The goal is a density of 4.28 g/cm³ for Si2GeSn (P-4m2), give or take 0.01 g/cm³. The question is what biaxial strain in the (001) plane gets there. We use r2SCAN calculations in VASP to find out. Runs were possible at a fixed set of settings only. These were -1.5, -1, -0.5 and 0 %.

We start at 0 %. The result is 4.25 g/cm³.

The current value is too low. Here the physics helps, since stretching a crystal usually lowers its density. The next setting is therefore −1 %. It gives 4.31 g/cm³.

Draw a straight line through the last two points. It reaches the target near −0.50 %. At −0.5 %, the nearest option, the result is 4.28 g/cm³.

This is close enough to the target of 4.28 g/cm³. The search stops after three runs.